**Solution sheet: share of Zn replaced by Cd and the maximum zone-centre vibration frequency of ZnS (wurtzite)**

Goal: the share of Zn replaced by Cd where ZnS (wurtzite)'s maximum zone-centre vibration frequency comes to 315.7 cm⁻¹, within 2.0 cm⁻¹. Calculations are done with PBEsol in VASP 6.6.1. Runs are possible only at 0, 33.3, 66.7, 83.3 and 100 %.

Start at 83.3 %. The result is 309.7 cm⁻¹. This is below the target. With only one run, the direction is unclear. So we also run at 66.7 %. The result is 316.0 cm⁻¹.

That is close enough. The search took two runs. Between the runs, the value would be exactly 315.7 cm⁻¹ at about 67.5 %.